The question here is which of 10 crystals of space group R-3 has an elastic constant C11 of 274 GPa to within 8 GPa. We calculate the elastic constant C11 candidate by candidate with SevenNet-l3i5+D3(BJ), using SevenNet 0.13.0.

Each candidate's formation energy is already available from earlier calculations, and we list these values here.

```
candidate     formation energy (eV/atom)
LaTaPb2O6                         -2.370
LuAl3O6                           -3.169
ScInO3                            -2.612
Li8GeO6                           -1.998
Ba2Hf7S16                         -1.752
La2ScAlO6                         -3.508
SiSbTe3                           -0.112
Li2TaNbO6                         -2.614
Ba2Zr2Ti3O12                      -3.135
Ba2Hf7Se16                        -1.372
```

For crystals of space group R-3, earlier results indicate that the elastic constant C11 is mostly lower where the formation energy is higher. We rely on this when choosing candidates.

First in line is LaTaPb2O6. Its elastic constant C11 is 158 GPa.

This is too low, so we turn to a crystal with a lower formation energy: La2ScAlO6, whose formation energy is -3.508 eV/atom. It gives 291 GPa.

Drawing a straight line through the last two points, we expect the target at a formation energy of roughly -3.363 eV/atom. LuAl3O6, at -3.169 eV/atom, is the nearest of those remaining and gives 363 GPa.

LuAl3O6 does not follow the rule of thumb: its result lies further from the target, so the formation energy is not the whole story. The search continues. Since the value is too high, the next candidate should have a higher formation energy. We chose ScInO3, with -2.612 eV/atom, and found 276 GPa.

This meets the target of 274 GPa within the tolerance, so the search ends with this crystal.